Among 9 crystals of space group P-3m1 that contain sulfur, we look for one whose elastic constant C11 comes to 152.5 GPa, allowing 2.0 GPa. The elastic constant C11 is obtained with PET-OMat-S+D3(BJ) in UPET 0.3.1, candidate by candidate. As a starting point, the volume per atom of each candidate is taken from earlier calculations and shown in the table.

```
candidate  volume per atom (Å³)
ZrPt3S8                   19.16
ZrSnSe2S2                 23.37
Al2S3                     18.05
PtSn2S6                   20.67
ZrSn4S10                  22.45
Ga2S3                     18.72
Sb2S3                     24.13
In2S3                     22.29
HfSeS                     22.89
```

Earlier results for crystals of space group P-3m1 that contain sulfur show that those with a larger volume per atom mostly have a lower elastic constant C11. This trend guides the choice of candidates. We begin with ZrSn4S10, which gives 135.8 GPa. Since the value falls short of the target, the search moves to PtSn2S6, whose volume per atom of 20.67 Å³ is smaller. Its result is 152.3 GPa. With this result inside the tolerance, the search among the crystals stops here.